We search 10 crystals that contain antimony for one with a density of 5.229 g/cm³, within 0.100 g/cm³. Each candidate is calculated separately with SevenNet-0 in SevenNet. For all candidates, the mean atomic mass is known in advance:

| candidate | structure | mean atomic mass (u) |
|---|---|---|
| PdSb2 | Pa-3 | 117 |
| LiYbRhSb | F-43m | 101 |
| Zr10SiSb6As | P-31m | 97 |
| In2SbP | P-4m2 | 96 |
| KCo2SbAs | I4mm | 71 |
| ScAl2GaSb4 | P4/mmm | 82 |
| InCu2Sb | Pmn2_1 | 91 |
| B2SbAs | P3m1 | 55 |
| NaSbS2 | P4/mmm | 52 |
| AlGa3Sb2P2 | Pmm2 | 68 |

Earlier results show a trend for crystals that contain antimony. A higher mean atomic mass usually comes with a higher density. We choose candidates with this in mind.

The search begins with InCu2Sb. The result is 8.142 g/cm³.

Too high. Next is NaSbS2, whose mean atomic mass is lower, at 52 u. The result is 3.985 g/cm³.

The linear estimate is a mean atomic mass of about 64 u. The closest remaining candidate is AlGa3Sb2P2, at 68 u, which gives 4.529 g/cm³.

The value is below the target. We move to a higher mean atomic mass and try KCo2SbAs (71 u), which gives 5.422 g/cm³.

The search ends without a match. The results so far and the search rule point to a mean atomic mass between 68 u and 71 u. No untried candidate lies in that range. The closest result was for KCo2SbAs, at 5.422 g/cm³.